Task: find the strain along [001] under uniaxial stress at which ZrHf3O8 (I-42m) has a band gap of 4.42 eV (tolerance 0.01 eV). Calculations are run with PBEsol in VASP. Only the settings 0, +1, +2 and +3 % are available for calculation.

Run 1, at +3 %: 4.45 eV.

With the first value too high and the first setting already at the edge of the range, all remaining candidates lie on one side. The run at +1 % followed, giving 4.41 eV.

This falls within the tolerance, so no further settings were tried.